Screening films that contain scandium for a target band gap

The goal was to identify which of 10 films that contain scandium has a band gap of 1.32 eV to within 0.05 eV. For this purpose, the band gap was calculated with PBEsol in VASP 6.6.1, one candidate after another. The table below lists the mean nearest-neighbour distance of each candidate, as known from earlier calculations.

| candidate | crystal structure | film | mean nearest-neighbour distance (Å) |
|---|---|---|---|
| YScInN3(110) | I4mm | 4.7 Å | 2.2096 |
| Y2ScAlO6(11-20) | P-6m2 | 5.3 Å | 1.9613 |
| Sc3Ga2N5(110) | I4/mmm | 8.8 Å | 2.1237 |
| Sc3Al2N5(001) | – | 11 Å, Al at the surface | 2.0992 |
| Sc5InN6(100) | C2/m | 9.5 Å | 2.1235 |
| Sc3AlIn2N6(100) | C2/m | 14.3 Å | 2.1481 |
| ScN(001) | rock salt | 9.0 Å | 2.1745 |
| Mg2Sc(10-10) | P6_3/mmc | 5.5 Å | 3.0922 |
| ScInN2(11-20) | P3m1 | 7.1 Å | 2.0553 |
| ScCoSi(010) | Pnma | 7.9 Å | 2.3697 |

The choice of candidates was guided by earlier results for films that contain scandium, in which a larger mean nearest-neighbour distance mostly goes together with a smaller band gap.

The search started with ScCoSi(010), whose band gap comes out as 0.00 eV. This is below the target, so we turned to a crystal with a smaller mean nearest-neighbour distance, namely Y2ScAlO6(11-20) (1.9613 Å), which gives 2.96 eV. Going by a linear estimate through the last two results, the target lies at a mean nearest-neighbour distance near 2.1876 Å. Among the remaining crystals, ScN(001) is closest with 2.1745 Å, and it gives 0.00 eV. A straight line through the last two results puts the target at a mean nearest-neighbour distance of about 2.0794 Å. Of those left, Sc3Al2N5(001) comes nearest (2.0992 Å), and it gives 0.19 eV. The value falls short of the target, and we therefore selected ScInN2(11-20), whose mean nearest-neighbour distance of 2.0553 Å is smaller. Its calculation gives 1.35 eV. The crystal thus meets the target of 1.32 eV within the tolerance and is the one the search was aimed at.